TaNbO5 (C2/m): setting the minimum direct gap by adjusting the strain along [010] under uniaxial stress

The aim was a minimum direct gap of 2.041 eV for TaNbO5 (C2/m), within 0.010 eV, by adjusting the strain along [010] under uniaxial stress. All runs were BLYP calculations in SIESTA. I should mention that the crystal structures were relaxed beforehand with PBE, not with the method used here. The calculations can only be run at -2, -1, 0, +1 and +2 %.

To begin with I did a run at 0 % and got 1.902 eV. Since the result is below the target and one run says nothing about the direction, I ran a second calculation at +1 %, which came to 1.848 eV. Going by a straight line through the two most recent runs, the target should lie near −2.6 %. I used the nearest available setting, −2 %, which gave 2.041 eV. So −2 % does the job, giving 2.041 eV against the target of 2.041 eV, and it took three runs.